We look for a band gap of 0.961 eV, within 0.040 eV, among 8 crystals of space group Cm that contain sulfur. Each candidate gets its own r2SCAN calculation in VASP. These calculations start from structures already relaxed with r2SCAN+rVV10. The following table gives the mean atomic mass, known in advance, for all candidates:

```
candidate  mean atomic mass (u)
Al3AsSeS2                  42.7
W3Te5S                    135.7
Ga3AsSeS2                  61.0
Sb3AsSeS2                  83.3
W2Te3S                    130.4
Mo2Te3S                   101.1
Au3AsSeS2                 115.6
Tl3AsSeS2                 118.7
```

The choice is guided by earlier results. For crystals of space group Cm that contain sulfur, a higher mean atomic mass mostly means a larger band gap. For the first candidate, Al3AsSeS2, the band gap is 0.000 eV. The result is below the target, so we pick a crystal with a higher mean atomic mass. This is Au3AsSeS2, with 115.6 u. It yields 0.468 eV. Too low. Next comes W3Te5S, whose mean atomic mass is higher at 135.7 u. Its result is 0.975 eV. This is within the tolerance. The search is complete.